### How the share of As replaced by P can bring AlGaIn2As4 (Pmm2) to a wanted longitudinal speed of sound

The aim of this part is to find the share of As replaced by P at which the longitudinal speed of sound of AlGaIn2As4 (Pmm2) reaches 5.39 km/s, to within 0.06 km/s, using PBE calculations in VASP 6.6.1. Only the settings 0, 25, 50, 75 and 100 % were available for the runs.

Starting at 75 %, the calculation returns 5.20 km/s. Since the value is too low and a single run cannot tell which direction to move in, a second run at 50 % was needed, and it gives 4.92 km/s. A straight line through the last two runs reaches the target at about 92 %, so the next run was made at the nearest available setting, 100 %, which gives 5.50 km/s. Neither 75 % nor 100 % meets the tolerance, although the target of 5.39 km/s lies between their results and the two settings are neighbours. The closest result is 5.50 km/s, from 100 %. Drawing a straight line between both results gives about 91 % for the target.